# Finding the share of Te replaced by Se that gives HfTeS (single layer) the wanted band gap

To find the share of Te replaced by Se that brings the band gap of HfTeS (single layer) to 0.44 eV, within a tolerance of 0.04 eV, a sequence of PBEsol calculations was run with PySCF. The crystal structures used here had previously been relaxed with r2SCAN. It should be kept in mind that the available settings are limited to 0, 25, 50, 75 and 100 %.

The first run, at 75 %, gives 0.56 eV. The result exceeds the target, but one run alone does not reveal which way to move, so a further calculation at 100 % follows and gives 0.87 eV. As the previous step moved away from the target, the search turns to the opposite side, at 50 %, where the result is 0.46 eV. Since this meets the target of 0.44 eV within the tolerance, the search ended here, having required three runs in all.